Computational screening of crystals of space group I-4m2 by shear modulus

Which of 14 crystals of space group I-4m2 has a shear modulus of 58 GPa, within 3 GPa? We calculate shear modulus for one candidate at a time, at the SevenNet-0 level with SevenNet.

From earlier calculations, the mean nearest-neighbour distance of every candidate is already known and is given in the following table.

| candidate | mean nearest-neighbour distance (Å) |
|---|---|
| NaAgPdH4 | 1.85 |
| La2Ti3MnO10 | 2.00 |
| InNiAu2 | 2.88 |
| HfSi2SnO8 | 1.73 |
| Hf2SiGeO8 | 1.77 |
| NiPtSi | 2.40 |
| Cd5TeSe2S2 | 2.65 |
| In2BAs2P | 2.34 |
| AlIn6As7 | 2.64 |
| Lu2VAsS8 | 2.28 |
| YTaSi2O8 | 1.73 |
| Ga2InP3 | 2.42 |
| ZrNiRuSi2 | 2.46 |
| LaTaSiGeO8 | 1.80 |

Guided by earlier results for crystals of space group I-4m2, in which a larger mean nearest-neighbour distance mostly accompanies a lower shear modulus, the search picks candidates accordingly.

For AlIn6As7, the first candidate, the calculated shear modulus is 18 GPa. A smaller mean nearest-neighbour distance is needed, and La2Ti3MnO10 (2.00 Å) is calculated next, returning 57 GPa. Since this agrees with the target of 58 GPa, the search ends with this crystal.